Oxygen vacancies screened for a given defect formation energy

We searched 12 oxygen vacancies for one with a defect formation energy of 4.4 eV, within 0.2 eV, calculating the defect formation energy of each candidate in turn with PBEsol in Quantum ESPRESSO. The table below gives the maximum shift of a host atom for each candidate, taken from calculations made earlier.

| candidate | crystal structure | defect | max. shift of a host atom (Å) |
|---|---|---|---|
| MgZn4O5 | R-3m | O vacancy (site 1 of 3), cell of 39 atoms | 0.1 |
| MgTiO3 | C2/m | O vacancy (5-fold site), cell of 29 atoms | 0.1 |
| Pb3O4 | P4_2/mbc | O vacancy (site 1 of 2), cell of 27 atoms | 0.4 |
| TiIrO4 | Cmmm | O vacancy (next to 1 Ir and 2 Ti), cell of 23 atoms | 0.5 |
| Zr4O | Pm-3m | O vacancy, cell of 39 atoms | 0.0 |
| ReW2O9 | Cmmm | O vacancy (site 3 of 4), cell of 23 atoms | 0.2 |
| LaAs3O9 | C222_1 | O vacancy (site 1 of 5), cell of 25 atoms | 0.6 |
| ZrHf2TiO8 | Pm | O vacancy (next to 2 Hf and 1 Ti), cell of 23 atoms | 0.1 |
| Ba3HfTi2O9 | Cmm2 | O vacancy (next to 1 Hf and 1 Ti), cell of 29 atoms | 0.1 |
| ZrTi2GeO8 | Cm | O vacancy (site 3 of 8), cell of 35 atoms | 0.2 |
| Zr2HfTiO8 | Cm | O vacancy (site 7 of 8), cell of 35 atoms | 0.1 |
| MgZnCd2O4 | P3m1 | O vacancy (next to 1 Cd and 3 Mg), cell of 31 atoms | 0.4 |

We used a trend seen in earlier results for oxygen vacancies: a larger maximum shift of a host atom mostly went with a lower defect formation energy.

The O vacancy in TiIrO4 was taken first, and its defect formation energy came out at 3.8 eV.

The result was below the target, and we moved to a smaller maximum shift of a host atom with the O vacancy in MgZnCd2O4 (0.4 Å), which gave 4.3 eV.

That result matched 4.4 eV within the tolerance, so the search stopped after two runs.